Sought is the biaxial strain in the (110) plane at which PbS (rock salt) has a mean nearest-neighbour distance of 2.9634 Å (within 0.0010 Å). Calculations with AM05 in SIESTA 5.4.2 are used for this. Runs can be performed at the following settings only: -0.5, 0, +0.5 and +1 %.

First, +0.5 % is tried. This gives 2.9800 Å.

Because stretching a crystal usually moves its atoms apart, a value that is too high indicates on which side the next setting should lie. The setting -0.5 % was taken and yielded 2.9631 Å.

This result is accepted, as it falls within the tolerance of the target. The search required two runs.